Goal: a volume per atom of 9.57 Å³ for HfSi2GeO8 (Pm), within 0.03 Å³, by varying the biaxial strain in the (010) plane. All runs use PBEsol in Quantum ESPRESSO 7.5. Each run must use one of the following settings: -1.5, 0, +1.5 and +3 %.

The first run, at 0 %, gives 9.36 Å³. It is known that stretching a crystal usually gives it more volume. As the value so far is too low, +3 % is chosen next and yields 9.76 Å³. The linear estimate from the last two runs is about +1.6 %. The next run uses the nearest available setting, +1.5 %, and gives 9.56 Å³. The result lies within the tolerance of the target, and the search stops after three runs.